Runs with PET-MAD-S 1.6 in UPET 0.3.1 determine at which shear strain between [001] and [010] the mean nearest-neighbour distance of HfTaC2 (Pm) comes to 2.2467 Å, within 0.0020 Å. Only the settings 0, +1.5, +3 and +4.5 % are accessible to the calculations.

The run at 0 % comes first and gives 2.2559 Å. With the value of the first run too high at the extreme setting, the search can proceed in one direction only. It continues with +1.5 %, giving 2.2460 Å.

With the target of 2.2467 Å met within tolerance, no further run is needed. The search took two runs. An interpolation between runs gives about +1.39 % for exactly 2.2467 Å.